The question addressed here is the share of Br replaced by I needed for the lattice parameter c of BeBr2 (Ibam) to reach 5.83 Å within 0.02 Å. It is answered by PBE+D3(BJ) calculations run in the unnamed plane-wave code. Calculations are available only at 0, 25, 50, 75 and 100 %.

A first calculation at 100 % yields 5.96 Å.

A value that is too high at the extreme setting of the range leaves only one direction open. The search continued with 50 % and obtained 5.72 Å.

A straight line through the last two runs reaches the target at about 73 %. The nearest available setting is 75 %, which gives 5.84 Å.

This satisfies the tolerance around the target 5.83 Å, and the search concludes after three runs.